# Choosing the biaxial strain in the (001) plane for a target density in Fe2Co3Pt3 (P4mm)

We want to know at what biaxial strain in the (001) plane the density of Fe2Co3Pt3 (P4mm) comes to 14.39 g/cm³, give or take 0.01 g/cm³. To find out, we run PBEsol in VASP 6.6.1. You can pick from 0, +0.8, +1.6 and +2.4 %, and no other settings are possible for the runs.

Starting at 0 %, we obtain 14.47 g/cm³.

The result so far is too high. Since stretching a crystal usually lowers its density, the next run uses +0.8 %, which gives 14.39 g/cm³. This is within the tolerance of the target, so the search stops here.